This section finds the biaxial strain in the (100) plane that gives GaAlP2 (P-4m2) a mean nearest-neighbour distance of 2.3364 Å, within 0.0020 Å. All runs used PBEsol as implemented in VASP 6.6.1. Only -2.4, -1.6, -0.8 and 0 % are available as settings for the runs.

At 0 %, the result is 2.3614 Å. It is known that stretching a crystal usually moves its atoms apart. The result so far was too high, so the next setting was -0.8 %. This gave 2.3494 Å. A straight line through the last two runs reaches the target at about -1.67 %. The nearest available setting is -1.6 %, which gives 2.3374 Å. This is within the tolerance, and the search ends.